I looked for the strain along [110] under uniaxial stress at which the volume per atom of Hg2Pt (P4/mmm) reaches 22.519 Å³, within 0.010 Å³, by calculating it with r2SCAN in VASP. Only -3, -1.5, 0, +1.5 and +3 % can be used as settings.

At −3 %, the first calculation yields 22.450 Å³. The value so far is too low. Since stretching a crystal usually gives it more volume, I moved to 0 %, which gave 22.582 Å³. A linear estimate from the last two points gives about −1.4 %, so I chose the nearest available setting, −1.5 %. This yields 22.520 Å³. This is within the tolerance of the target, so I stopped the search here.